I looked for the biaxial strain in the (0001) plane at which the mean nearest-neighbour distance of ZrN (NiAs type) comes to 2.3049 Å, within 0.0020 Å, using r2SCAN in VASP. The setup allows runs at -1.6, -0.8, 0, +0.8 and +1.6 % and at no other settings.

The first setting is 0 %. The result is 2.2952 Å.
The value so far is too low. Since stretching a crystal usually moves its atoms apart, the next run was +0.8 %, which gave 2.3044 Å.
That is close enough to 2.3049 Å, so no further runs are needed.